# Screening crystals of three elements by band gap

The search covers 10 crystals of three elements, looking for a band gap of 1.35 eV give or take 0.10 eV. Each candidate is calculated in turn, with HSE06@PBE in GPAW. The structures used here were relaxed in advance at the PBE level.

The mean atomic mass of each candidate is already known and is listed below.

| candidate | mean atomic mass (u) |
|---|---|
| Al2BN3 (Immm) | 17.80 |
| BaSnS3 (P6_3/mmc) | 70.44 |
| LiNO3 (R3m) | 13.79 |
| SnCO4 (Cc) | 32.45 |
| Al5InN6 (Pm) | 27.81 |
| HfGeO4 (Pmmn) | 52.52 |
| Ge3SnO8 (Cmmm) | 38.72 |
| Pb4TeS3 (Cc) | 131.57 |
| NaYF4 (R-3m) | 31.31 |
| Cd5PbSe6 (P3m1) | 103.59 |

Earlier results suggest a rule for crystals of three elements. Those with a higher mean atomic mass mostly show a smaller band gap, and the next candidate is picked accordingly. For Al2BN3, the first candidate, the band gap is 3.55 eV. That is too high, so next comes a crystal with a higher mean atomic mass: HfGeO4, at 52.52 u. It gives 3.16 eV. Too high. The next candidate should have a higher mean atomic mass, so BaSnS3 (70.44 u) is tried. It gives 1.29 eV. The crystal matches the target of 1.35 eV, so no further crystals need checking.